Search among crystals that contain strontium for a wanted band gap

The task was to find which of 11 crystals that contain strontium had a band gap of 1.398 eV, within 0.200 eV. The band gap was calculated with HSE06+D3(BJ)-ATM in the unnamed code for one candidate at a time. Before these calculations, the structures were relaxed with PBEsol.

The known mean atomic mass of each candidate is given below.

\begin{tabular}{lrr}
\hline
candidate & structure & mean atomic mass (u) \\
\hline
SrHfO3 & P4/mbm & 63 \\
Sr2TiSnO6 & P4/mmm & 44 \\
SrHfAl2O6 & P4/mmm & 42 \\
Sr2TiSnO6 & Pmm2 & 44 \\
BaSrHf2O6 & Cmmm & 68 \\
SrRuO3 & I4/mcm & 47 \\
SrTiAl2O6 & P4/mmm & 29 \\
SrRuO3 & cubic perovskite & 47 \\
SrCl2 & fluorite & 53 \\
SrZrAl2O6 & P4/mmm & 33 \\
BaSrHf2O6 & Pmc2\_1 & 68 \\
\hline
\end{tabular}

Among crystals that contain strontium, earlier results indicated that the band gap was mostly larger where the mean atomic mass was higher. The search was guided by this.

Sr2TiSnO6 (P4/mmm) was taken first, and its band gap came out at 3.450 eV.

That was too high, so a crystal with a lower mean atomic mass came next: SrZrAl2O6, whose mean atomic mass was 33 u. It gave 3.091 eV.

The result was above the target, and we moved to a lower mean atomic mass with SrTiAl2O6 (29 u), which gave 1.279 eV.

This was the crystal in question, found after three runs.